### Films with (110) faces that contain oxygen: screening for a given electron affinity

Which of these 8 films with (110) faces that contain oxygen has an electron affinity of 4.345 eV, within 0.100 eV? I calculated the electron affinity with r2SCAN in the unnamed plane-wave code, one candidate at a time. I used structures that had already been relaxed with PBEsol. Earlier calculations already give the band gap for all candidates. Here they are:

| candidate | crystal structure | film | band gap (eV) |
|---|---|---|---|
| TiO2(110) | – | 12 Å, O at the surface | 2.67 |
| Ca3CdO4(110) | P4/mmm | 9.5 Å | 2.39 |
| Zn2CuGeO4(110) | – | 8 Å, Ge at the surface | 1.04 |
| MgZn2CuO4(110) | – | 8 Å, Mg at the surface | 1.36 |
| Sc2Si2O7(110) | C2/m | 5.1 Å | 4.29 |
| NbVO4(110) | I4_1md | 4.7 Å | 0.60 |
| Mg3ZnO4(110) | P4/mmm | 8.5 Å | 3.03 |
| Zn2CuPbO4(110) | – | 8 Å, Pb at the surface | 0.37 |

Earlier results for films with (110) faces that contain oxygen show that those with a larger band gap mostly have a smaller electron affinity. I used this to guide the choice.

1. The search starts at Ca3CdO4(110), whose electron affinity is 1.872 eV.
2. Too low. I moved to Zn2CuPbO4(110), whose band gap is smaller at 0.37 eV, and got 4.415 eV.

This crystal is the match, and the search is finished after two runs.